Search among 13 phosphorus-doped crystals for a maximum gap near the Fermi level of 2.539 eV, tolerance 0.100 eV. Method: GFN1-xTB in tblite 0.8.0, one candidate per run. From earlier calculations, the change in volume per atom of every candidate is known. It is listed below.

| candidate | crystal structure | defect | change in volume (%) |
|---|---|---|---|
| GeC | wurtzite | P-doped, cell of 48 atoms | 0.2 |
| Si3Ge | P3m1 | P-doped, −1.5% biaxial strain in the (0001) plane, cell of 36 atoms | -0.3 |
| SiGe | Cm | P-doped, cell of 30 atoms | -1.0 |
| Si3Ge6Sn | Cm | P-doped, cell of 30 atoms | -0.8 |
| Si2GeC3 | P3m1 | P-doped, cell of 24 atoms | -0.4 |
| BAs | zinc blende | P-doped, cell of 54 atoms | -0.2 |
| WMoSe2S2 | P3m1 | P-doped, cell of 36 atoms | -0.6 |
| WMoSe3S | Cm | P-doped, cell of 24 atoms | -1.0 |
| WSe2 | P6_3/mmc | P-doped, cell of 24 atoms | -1.7 |
| W4TeS7 | P3m1 | P-doped, cell of 36 atoms | -0.6 |
| AlB5N6 | Cm | P-doped, cell of 48 atoms | 3.5 |
| C | I4/mmm | P-doped, cell of 32 atoms | 5.3 |
| TiSi4C5 | R3m | P-doped, cell of 40 atoms | -0.8 |

In earlier results for phosphorus-doped crystals, change in volume per atom and maximum gap near the Fermi level mostly rise together. A larger change in volume per atom points to a larger maximum gap near the Fermi level. The next candidate is picked on that basis.

1. Run 1 is P-doped Si2GeC3. The maximum gap near the Fermi level comes out at 0.863 eV.
2. Too low. We choose P-doped GeC, with a larger change in volume per atom of 0.2 %. It gives 2.817 eV.
3. A linear estimate puts the target at about 0.1 % in change in volume per atom. The nearest candidate left is P-doped BAs, with -0.2 %. Result: 1.280 eV.

Search closed. Based on the results so far and the search rule, the target crystal should have a change in volume per atom between -0.2 % and 0.2 %. No untried candidate falls in that range. The closest result was that of P-doped GeC, at 2.817 eV.